**Change in volume per atom of Bi2SO2 (Pnnm) as a function of pressure**

Target: change in volume per atom of Bi2SO2 (Pnnm) at -12.738 % ± 0.500 %. Variable: pressure. Method mBEEF, program VASP. Runs are available only at 4, 8, 12 and 16 GPa.

At 16 GPa: -17.678 %. Result of the first run is below the target. That run already sat at the limit of the range, so the search can only move one way. 12 GPa gives -15.445 %.

Estimate by straight line: 7.2 GPa. Next run at 8 GPa: -12.840 %. This is within the tolerance around the target of -12.738 %, so the search ends here after three runs.